Which of 14 crystals that contain aluminium has a formation energy of -0.44 eV/atom, within 0.10 eV/atom? We calculate the formation energy one candidate at a time with PBEsol in VASP. From earlier calculations, the mean nearest-neighbour distance is already known for every candidate:

| candidate | structure | mean nearest-neighbour distance (Å) |
|---|---|---|
| Al2CoRh | P4/mmm | 2.49 |
| TiAl8Ni3 | C222 | 2.49 |
| LiAl3Ag2Te6 | P31m | 2.73 |
| Sc3TiAl2O9 | P4/mmm | 1.95 |
| AlGaTl2Se4 | I-42m | 2.62 |
| ScAlBi2O6 | P-6m2 | 2.05 |
| AlGaAg2O4 | P-6m2 | 1.99 |
| MnAlCoNi | P4mm | 2.46 |
| MgAlSe2I | P2/m | 2.59 |
| AlGaAuSb3 | Imm2 | 2.65 |
| MgAl4CdO8 | F-43m | 1.94 |
| Al8As5P3 | R3m | 2.41 |
| SrAlGe | P-6m2 | 2.78 |
| AlNO4 | P2_1 | 1.43 |

Among crystals that contain aluminium, a larger mean nearest-neighbour distance has mostly gone with a higher formation energy in earlier results. We use that to guide the choice. To start, we calculate MnAlCoNi and get -0.32 eV/atom. Being too high, this points towards a smaller mean nearest-neighbour distance. The candidate Al8As5P3, with a mean nearest-neighbour distance of 2.41 Å, gives -0.48 eV/atom. So this is the one, and no further candidates need checking.